Out of 11 crystals of space group Cm that contain phosphorus, which has a volume per atom of 17.99 Å³, within 0.40 Å³? I computed candidates one after another with PET-OMat-S in UPET.

Known mean atomic mass of each candidate:

| candidate | mean atomic mass (u) |
|---|---|
| Ga5SbAs2P4 | 62.01 |
| AlGa5PN5 | 39.72 |
| InB5P6 | 29.56 |
| Al2B4Sb2As3P | 49.71 |
| AlIn3P2N2 | 57.68 |
| Al2InAs2P | 58.27 |
| Al6As5P | 47.29 |
| AlGa3Sb3P | 79.05 |
| Al4AsP3 | 34.47 |
| Ga4In4As3P5 | 69.86 |
| Ta2Nb2SbAs4P3 | 88.51 |

Going by past results for crystals of space group Cm that contain phosphorus, those with a higher mean atomic mass mostly show a larger volume per atom, and the candidate is chosen accordingly. Starting with AlGa3Sb3P: 27.54 Å³. Too high. A lower mean atomic mass should help, so AlGa5PN5 (39.72 u) comes next and yields 12.89 Å³. Joining the last two results by a straight line, the target falls at a mean atomic mass of about 53.41 u. Next is Al2B4Sb2As3P, at 49.71 u: 18.26 Å³. That is the one, so no further candidates need to be checked.